The search covers 11 crystals that contain sulfur and seeks a band gap of 2.01 eV, within 0.10 eV, using G0W0@PBE in VASP 6.6.1 for one candidate after another. The calculations use crystal structures relaxed beforehand with another method, PBEsol. Below, the table shows the mean atomic mass of each candidate, available beforehand.

```json
[
  {"candidate": "NaSrLiGeS4 (I-4)", "mean atomic mass (u)": 40},
  {"candidate": "TiPbSO2 (P4mm)", "mean atomic mass (u)": 64},
  {"candidate": "AlPbS2F (P4/mmm)", "mean atomic mass (u)": 63},
  {"candidate": "SrLi2GeS4 (I-42m)", "mean atomic mass (u)": 38},
  {"candidate": "AlGa2InS6 (R3)", "mean atomic mass (u)": 47},
  {"candidate": "Cd2PbSeS2 (P3m1)", "mean atomic mass (u)": 96},
  {"candidate": "ZrS2 (Fd-3m)", "mean atomic mass (u)": 52},
  {"candidate": "K2S (antifluorite)", "mean atomic mass (u)": 37},
  {"candidate": "MgZnS2 (P-4m2)", "mean atomic mass (u)": 38},
  {"candidate": "Ga4TeSeS2 (Pm)", "mean atomic mass (u)": 69},
  {"candidate": "SnS2 (I-42d)", "mean atomic mass (u)": 61}
]
```

Among crystals that contain sulfur, a higher mean atomic mass mostly goes with a smaller band gap, according to earlier results. The search uses this to choose candidates. SrLi2GeS4 comes first and gives 3.66 eV. Since the value lies above the target, the search picks SnS2, whose mean atomic mass of 61 u is higher. It gives 2.92 eV. The last two results, joined by a straight line, point to a mean atomic mass of about 89 u. Cd2PbSeS2 (96 u) lies nearest and gives 1.71 eV. That is too low, so the next candidate has a lower mean atomic mass: Ga4TeSeS2, with a mean atomic mass of 69 u. It gives 2.08 eV. This matches the target of 2.01 eV, and the search ends after four runs.